Calculations with vdW-DF-C09 in SIESTA 5.4.2 serve to find the pressure that brings the effective electron mass of ScTaO4 (Pc) to 1.62 mₑ, to within 0.05 mₑ. Calculations are available only at 0, 3, 6 and 12 GPa, so the answer must be chosen from these settings.

In the first run, at 3 GPa, the value obtained is 1.44 mₑ. This is too low, and one run does not show which way to go, so a second run follows at 6 GPa. It gives 1.64 mₑ. The target of 1.62 mₑ is thereby reached within the tolerance, after two runs in total. An interpolation between runs gives about 5.70 GPa as the setting for exactly 1.62 mₑ.